Which of these 11 crystals that contain nickel has an effective electron mass of 0.63 mₑ, within 0.03 mₑ? The effective electron mass is calculated for one candidate at a time with PBE in CP2K. Relaxation of the structures was done separately, with PBEsol.

Earlier calculations give the band gap for each candidate:

```
candidate              band gap (eV)
GeNi2O4 (spinel)               1.003
TiNiSn (half-Heusler)          0.500
HfNiSi (half-Heusler)          0.737
Zr2NiPtSn2 (R3m)               0.766
ZrTiNi2Sn2 (P-4m2)             0.515
Ti2NiPtSn2 (R3m)               0.688
ZrNiSn (half-Heusler)          0.563
Hf2NiPtSn2 (R3m)               0.649
TiNiSi (half-Heusler)          0.808
Hf2NiPtGe2 (R3m)               0.821
CsRbNiF6 (F-43m)               1.821
```

Among crystals that contain nickel, a larger band gap has mostly gone with a larger effective electron mass in earlier results. That guides the choice here.

Candidate one is GeNi2O4, which gives 0.81 mₑ.

The last result sits above the target. Next comes Hf2NiPtGe2, with its smaller band gap of 0.821 eV, and it gives 0.81 mₑ.

Since the result is too high, we turn to HfNiSi, which has a smaller band gap (0.737 eV). It gives 0.65 mₑ.

This is the one. No further candidates are needed.